**Screening formation energies of crystals of space group C2/m**

Which of 13 crystals of space group C2/m has a formation energy of −0.48 eV/atom, within 0.10 eV/atom? Candidates are calculated one at a time with MACE-MPA-0 in MACE.

The table below collects the mean nearest-neighbour distance of each candidate, known from previous calculations.

```
candidate   mean nearest-neighbour distance (Å)
Ti3Al2Co2                                2.5102
Mg3ZnSe4                                 2.7176
KAg3Se2                                  2.7722
Hf2TaC3                                  2.2684
Fe4Co2NiPt                               2.5421
La5YTa2O14                               2.1651
Y4BiAsO4                                 2.4614
ZrSi3O8                                  1.8207
Al4GeO8                                  1.8137
Ni8PtRu3                                 2.5470
HfTaNb2C4                                2.2497
Al5Cu                                    2.7739
SnPb5S6                                  2.9698
```

Earlier results for crystals of space group C2/m show that those with a larger mean nearest-neighbour distance mostly have a higher formation energy. This guides the choice among the candidates. For Al5Cu, the first candidate, the calculated formation energy is −0.01 eV/atom. Too high. Next is Mg3ZnSe4, which has a smaller mean nearest-neighbour distance (2.7176 Å), giving −1.03 eV/atom. With the value too low, KAg3Se2 comes next for its larger mean nearest-neighbour distance of 2.7722 Å, and it gives −0.43 eV/atom. Close enough to −0.48 eV/atom. This crystal is the one, found after three runs.